**A set maximum zone-centre phonon frequency without LO shift sought among crystals of space group P4/mmm**

The question was which of 11 crystals of space group P4/mmm came to a maximum zone-centre phonon frequency without LO shift of 343.73 cm⁻¹, within 20.00 cm⁻¹. Candidates were calculated one after the other with PBE in VASP.

For each candidate the volume per atom had been calculated before. The table gives these values.

```
candidate   volume per atom (Å³)
Ba2ScTaO6                   14.4
RhIr                        14.3
LiPSe2                      18.3
CaZrAl2O6                   10.0
CaTi2SnO6                   12.0
Ba3ZrSn2O9                  14.8
Al2Cu                       16.4
Rb2IBr                      41.1
TaNb2AlW4                   16.8
Ca2ZrTiO6                   13.0
CuAgAu2                     16.4
```

For crystals of space group P4/mmm, earlier results showed volume per atom and maximum zone-centre phonon frequency without LO shift moving in opposite directions: where the volume per atom was larger, the maximum zone-centre phonon frequency without LO shift was mostly lower. The candidates were chosen accordingly.

The first crystal calculated was Rb2IBr, with a result of 87.13 cm⁻¹.

Since the value was too low, the next candidate needed a smaller volume per atom. TaNb2AlW4, at 16.8 Å³, was run and gave 283.48 cm⁻¹.

Below target, so the search went to Ba3ZrSn2O9, whose volume per atom of 14.8 Å³ is smaller. Result: 682.66 cm⁻¹.

To bring the value down toward the target, a larger volume per atom was tried: Al2Cu, at 16.4 Å³, which gave 338.98 cm⁻¹.

Its result lay within the tolerance, so this was the crystal looked for. The search ended after four runs.